Using PBEsol in VASP, I searched for the biaxial strain in the (110) plane at which SrCu2O2 (I4_1/amd) has a minimum direct gap of 1.672 eV, with a tolerance of 0.007 eV. In practice, runs were possible at the following settings and no others: 0, +0.5, +1 and +1.5 %.

A first run was made at 0 %, and the result is 1.758 eV. The first run used the setting at one end of the available range, and the value it gave was too high. This meant that only the settings on one side of it were left to try, so the next run used +0.5 %, which gave 1.721 eV. A linear estimate from the last two runs puts the target at roughly +1.16 %, so the next run was at +1 %, the closest setting available. It gives 1.675 eV. This lies close enough to the target of 1.672 eV, and the search was therefore stopped after three runs.